Goal: find the share of Te replaced by Se at which the transverse speed of sound of SnTe (rock salt) is 1.85 km/s, give or take 0.01 km/s. The calculations are done with PET-MAD-S 1.6 in UPET. Runs can only be done at the following settings: 0, 25, 50, 75 and 100 %.

Our first run is at 100 %, with a result of 2.09 km/s. With the first run at one end of the range and its value too high, the remaining choices all lie on one side. Running 50 % gives 1.92 km/s.

A linear estimate from the last two runs gives about 29 %. The nearest setting we can use is 25 %, and it gives 1.85 km/s. This falls inside the tolerance, so the search is finished.